This search looks for the strain along [110] under uniaxial stress at which CaO (rock salt) has a volume per atom of 13.47 Å³, within 0.02 Å³. Each run uses PBEsol in Quantum ESPRESSO 7.5. Runs are available only at -2.4, -1.2, 0, +1.2 and +2.4 %.

The search starts at 0 %. The result is 13.55 Å³.

So far the result is too high. Because stretching a crystal usually gives it more volume, the search moved to -1.2 %. That run gave 13.46 Å³. This is within the tolerance of the target, so the search stops.